Which of 10 crystals of space group P-4 reaches a band gap of 2.9 eV, within 0.1 eV? We answer this with PBEsol in GPAW, calculating one candidate at a time. Earlier calculations give the formation energy of each candidate, listed below.

```
candidate       formation energy (eV/atom)
Ti3SnTe8                           -0.4137
Sc2CuAgCl8                         -1.5091
AlGa8InAs10                        -0.3063
Ti3SnO8                            -2.5656
Y2CuAgCl8                          -1.6613
Mg5Cd3S8                           -1.1302
Ti3SnSe8                           -0.6612
Sr3CaHf2Sn2O12                     -2.8647
NaLi3Ga4S8                         -1.0020
Ti3SnS8                            -0.8643
```

Among crystals of space group P-4, a higher formation energy mostly goes with a smaller band gap, according to earlier results. The search uses this to pick candidates.

The first candidate is Sr3CaHf2Sn2O12, with a band gap of 4.1 eV. To bring the value down, the next candidate is Y2CuAgCl8, with a higher formation energy of -1.6613 eV/atom. It gives 2.9 eV. With this result inside the tolerance, the search is complete.